# Density of SiC (wurtzite) as a function of biaxial strain in the (10-10) plane

Calculations with PBEsol in CP2K 2026.2 were used to find the biaxial strain in the (10-10) plane that brings the density of SiC (wurtzite) to 3.24 g/cm³ within 0.01 g/cm³. The computed settings are restricted to -1.5, -0.75, 0, +0.75 and +1.5 %.

The first run, at 0 %, gives 3.20 g/cm³. The value obtained so far is too low, and stretching a crystal usually lowers its density. The search therefore moved to −1.5 %, where the result is 3.28 g/cm³. A straight line through the last two runs reaches the target at about −0.75 %. The nearest available setting is −0.75 %, which gives 3.24 g/cm³. This meets the target within the tolerance, so the search terminates.